Among 11 crystals of space group R3m that contain sulfur, we want one whose band gap comes to 0.949 eV, within 0.070 eV. The calculations use PBEsol+D3(BJ) in SIESTA 5.4.2, one candidate at a time. Here is the mean nearest-neighbour distance for each candidate, as found in earlier calculations:

<table>
<tr><th>candidate</th><th>mean nearest-neighbour distance (Å)</th></tr>
<tr><td>Ga2SeS</td><td>2.401</td></tr>
<tr><td>MgHg3Se2S2</td><td>2.546</td></tr>
<tr><td>MgHgS2</td><td>2.467</td></tr>
<tr><td>Zn2SeS</td><td>2.349</td></tr>
<tr><td>Zn7Se3S4</td><td>2.324</td></tr>
<tr><td>GaS</td><td>2.334</td></tr>
<tr><td>CdHg3S4</td><td>2.522</td></tr>
<tr><td>Al2SeS</td><td>2.382</td></tr>
<tr><td>Zn5Se2S3</td><td>2.315</td></tr>
<tr><td>In2SeS</td><td>2.590</td></tr>
<tr><td>GaCuTeS</td><td>2.339</td></tr>
</table>

We can use a trend seen in earlier results for crystals of space group R3m that contain sulfur. Those with a larger mean nearest-neighbour distance mostly have a smaller band gap, which tells us where to look. We begin with Ga2SeS, and the result is 1.101 eV. The value is above the target. We move to a larger mean nearest-neighbour distance and pick MgHgS2, with 2.467 Å, which gives 0.933 eV. This is the one we were after, with the target of 0.949 eV met, and the search ends after two runs.